## Finding the biaxial strain in the (010) plane that gives AlIn2As3 (Cc) the wanted in-plane stress

So here's the problem: for AlIn2As3 (Cc), what biaxial strain in the (010) plane gives an in-plane stress of 2.404 GPa, to within 0.200 GPa? We'll work it out with PBEsol calculations in GPAW. Runs exist for -2, -1, +1 and +2 %. Those are the only settings we can pick from.

We start at −1 % and get −1.223 GPa. The value so far is too low. We know that more stretching needs more tensile stress, so the next setting should lie on the side that corrects this. That points to +1 %, which gives 1.191 GPa. If we draw a straight line through the last two runs, it reaches the target at about +2.0 %. The nearest setting we can use is +2 %, and that gives 2.336 GPa. That is within the tolerance, so the search ends here, after three runs.